### Finding the pressure that gives TaCr2WP4 (Amm2) the wanted volume per atom

For TaCr2WP4 (Amm2), the volume per atom is to be brought to 13.171 Å³, within 0.030 Å³, by varying the pressure. Calculations with r2SCAN in VASP supply the values. Only the settings 0, 3, 6 and 9 GPa can be computed.

Run one is made at 0 GPa and gives 13.700 Å³. It is established that pressure lowers the volume per atom. With the value so far too high, the search continues at 6 GPa. The result is 13.333 Å³. By a linear estimate from the two most recent runs, the target lies at about 8.6 GPa. At 9 GPa, the nearest available setting, the result is 13.168 Å³. The search ends here, after three runs. The result is within the tolerance.